### Searching crystals of two elements for a target mean nearest-neighbour distance

Among 14 crystals of two elements, we want one whose mean nearest-neighbour distance comes to 2.2195 Å, within 0.0400 Å. Calculations run one candidate at a time with MACE-MPA-0 in MACE.

Below is the mean atomic mass for all candidates, known before the search starts.

```
candidate,structure,mean atomic mass (u)
Ag3Ru,Cu3Au type,106
Ru2O3,C2/c,50
SiSn,Amm2,73
SiP2,Pa-3,30
FeN,zinc blende,35
Al5Co,R-3c,32
NbMo,R-3m,94
NiCu7,Im-3m,63
TmN,rock salt,91
RhIr,R-3m,148
GaTe,rock salt,99
Fe3Ni,R-3m,57
SnPb7,Pmm2,196
Fe2Pd,I4/mmm,73
```

To pick the next candidate, it helps that in earlier results for crystals of two elements, those with a higher mean atomic mass mostly had a larger mean nearest-neighbour distance. To start, we calculate NiCu7 and get 2.4920 Å. The result is too high, so the next mean atomic mass should be lower. Al5Co has 32 u. It gives 2.7119 Å. The step to Al5Co went against expectations and away from the target. The mean atomic mass alone does not decide the outcome, and we continue from here. Being too high, this points towards a lower mean atomic mass. The candidate SiP2, with a mean atomic mass of 30 u, gives 2.2454 Å. That matches the target of 2.2195 Å, and the search ends after three runs.